The search covers 11 crystals that contain lead and stops at one whose minimum direct gap is 2.88 eV, within 0.10 eV. Calculations use r2SCAN in VASP 6.6.1, one candidate per run. These calculations start from structures relaxed with another method, PBEsol. For all candidates, the mean atomic mass is known beforehand:

```
candidate	structure	mean atomic mass (u)
Pb4Te2SeS	R3m	149
ZrTiGePbO6	Pmm2	51
BaPbO3	Imma	79
ZnPb2SeS2	P3m1	104
HfAl2PbO6	I-42m	54
Ti2SnPb3O9	P4/mmm	65
BaTi2PbO6	Fm-3m	54
ZrHfPb2O6	P4/mmm	78
Pb5TeSe4	R-3m	148
Pb5SeS4	R-3m	124
PbZrO3	cubic perovskite	69
```

Earlier results for crystals that contain lead show that those with a higher mean atomic mass mostly have a smaller minimum direct gap. The search uses this to choose the next candidate.

The first run, for HfAl2PbO6, yields a minimum direct gap of 3.65 eV. To lower the result, the search moves to a higher mean atomic mass, choosing ZrHfPb2O6 (78 u). Its result is 2.90 eV. This crystal meets the target of 2.88 eV, found after two runs.